# Search for a target band gap among crystals that contain tin

To find which of 11 crystals that contain tin reaches a band gap of 0.9 eV to within 0.1 eV, candidates were calculated in turn using LDA as implemented in the unnamed code. The table below gives the known mean atomic mass of every candidate.

```json
[
  {"candidate": "ZnSnO3", "structure": "R3c", "mean atomic mass (u)": 46},
  {"candidate": "SnO2", "structure": "I4_1/amd", "mean atomic mass (u)": 50},
  {"candidate": "SnO2", "structure": "Pbcn", "mean atomic mass (u)": 50},
  {"candidate": "SnS2", "structure": "Fd-3m", "mean atomic mass (u)": 61},
  {"candidate": "SnBi3", "structure": "I4/mmm", "mean atomic mass (u)": 186},
  {"candidate": "PdSn4", "structure": "Ccce", "mean atomic mass (u)": 116},
  {"candidate": "SnTe", "structure": "zinc blende", "mean atomic mass (u)": 123},
  {"candidate": "Cd2SnO4", "structure": "Pbam", "mean atomic mass (u)": 58},
  {"candidate": "CsSnBr3", "structure": "cubic perovskite", "mean atomic mass (u)": 98},
  {"candidate": "SnO2", "structure": "P4_2/mnm", "mean atomic mass (u)": 50},
  {"candidate": "ZnSnN2", "structure": "Pna2_1", "mean atomic mass (u)": 53}
]
```

The choice was guided by earlier results for crystals that contain tin, in which a higher mean atomic mass usually accompanied a smaller band gap.

The search begins with CsSnBr3, which gives 0.0 eV.

Too low a value calls for a lower mean atomic mass, so ZnSnO3, with 46 u, follows and gives 1.4 eV.

A linear estimate from the two latest results places the target near a mean atomic mass of 65 u. The nearest remaining crystal is SnS2 (61 u), which yields 0.9 eV.

This crystal is therefore the one that was sought, and the search ended there.